For Ta2O5 (Cmmm), the strain along [100] under uniaxial stress is to be found at which the maximum zone-centre phonon frequency without LO shift equals 832.3 cm⁻¹ within 2.0 cm⁻¹. To this end, a series of calculations is performed in UPET with PET-OMAD-S. Runs were possible at -3, -1.5, 0, +1.5 and +3 % only, and the discussion below is confined to these settings.

Beginning at -3 %, the first run returns 840.1 cm⁻¹. The value obtained at the extreme setting used first is too high. This leaves only the settings on one side to be examined, beginning with 0 %, for which the calculation gives 828.5 cm⁻¹. Drawing a straight line through the two most recent results, the target would be met at approximately -1.0 %. The calculation is therefore made at -1.5 %, the nearest available setting, and gives 838.0 cm⁻¹. The search ends without a setting that meets the tolerance. The settings -1.5 % and 0 % are adjacent, and their results enclose the target of 832.3 cm⁻¹, but both lie outside the permitted deviation. The closest result is that of 0 %, namely 828.5 cm⁻¹. Interpolating linearly between the two gives an estimate of about -0.6 %.